At which share of Te replaced by S does the lattice parameter b of BiSb3Te4Se2 (single layer) come to 6.864 Å, within 0.020 Å? We answered this with PBEsol calculations in VASP 6.6.1. Only 0, 25, 50, 75 and 100 % are available as settings for the runs.

The first run, at 75 %, gives 6.931 Å. The value is too high, and one run does not show which way to go. A run at 100 % gives 6.852 Å. The search stops here, since the result matches 6.864 Å within the tolerance. From interpolation between the runs, we estimate that 6.864 Å is met exactly at about 96.2 %.